The search covers 10 crystals that contain silver, with the goal of a basal-plane phonon-limited resistivity at 300 K of 5.7 μΩ cm within 0.6 μΩ cm. One candidate at a time is calculated with r2SCAN, run in the unnamed plane-wave code.

Earlier calculations provide the Drude plasma energy for every candidate. These values are collected in the following table.

```json
[
  {"candidate": "AgPt (WC type)", "Drude plasma energy (eV)": 7.18},
  {"candidate": "Ag3Sn (I4/mmm)", "Drude plasma energy (eV)": 7.05},
  {"candidate": "Al3Ag (I4/mmm)", "Drude plasma energy (eV)": 10.31},
  {"candidate": "CuAg2 (I4/mmm)", "Drude plasma energy (eV)": 8.85},
  {"candidate": "TiAl2Ag (P4/mmm)", "Drude plasma energy (eV)": 4.53},
  {"candidate": "AgPt2 (I4/mmm)", "Drude plasma energy (eV)": 6.02},
  {"candidate": "CuAgSn (R-3m)", "Drude plasma energy (eV)": 6.41},
  {"candidate": "TiAl2Ag (P-6m2)", "Drude plasma energy (eV)": 3.85},
  {"candidate": "AgPd (WC type)", "Drude plasma energy (eV)": 6.44},
  {"candidate": "Al3Co2Ag (P4/mmm)", "Drude plasma energy (eV)": 4.25}
]
```

The search is guided by a trend seen in earlier results for crystals that contain silver, where a higher Drude plasma energy mostly comes with a lower basal-plane phonon-limited resistivity at 300 K.

The first candidate is TiAl2Ag (P4/mmm), and its basal-plane phonon-limited resistivity at 300 K comes out as 26.0 μΩ cm. The value is above the target. The next candidate therefore has a higher Drude plasma energy: Al3Ag, at 10.31 eV, gives 5.8 μΩ cm. This is the crystal the search was looking for, so no further candidates need to be checked.